Selecting one of the crystals that contain oxygen by its effective electron mass

The search covers 9 crystals that contain oxygen. Target: an effective electron mass of 0.383 mₑ, within 0.010 mₑ. Each run is one PBEsol calculation in FLEUR MaX-R8.1 for one candidate. The structures used here come from an earlier relaxation with HSE06.

Here is the band gap for each candidate, taken from earlier calculations.

```
candidate         structure  band gap (eV)
La2ScAlO6              C2/m           3.96
SrPbO2                P-3m1           0.94
GaAgO2                 R-3m           0.62
LiInO2                 R-3m           2.39
LiScO2                 R-3m           3.78
LaGaO3     cubic perovskite           3.33
SrSnO3               I4/mcm           1.88
CaO               rock salt           3.55
TiO2               I4_1/amd           2.15
```

Earlier results for crystals that contain oxygen give a useful rule. A larger band gap mostly comes with a larger effective electron mass. So the band gap guides the choice. First candidate: LaGaO3. Result: 0.590 mₑ. Too high. We move to a smaller band gap and pick TiO2, whose band gap is 2.15 eV. This gives 0.568 mₑ. Above the target. Next candidate: SrPbO2, with a smaller band gap of 0.94 eV. Result: 0.522 mₑ. This is too high. So the next crystal should have a smaller band gap. We take GaAgO2, with band gap 0.62 eV. It gives 0.324 mₑ. Result: no match. By the search rule and the data so far, the band gap should lie between 0.62 eV and 0.94 eV. The remaining candidates all fall outside this range. Closest result: GaAgO2, with 0.324 mₑ.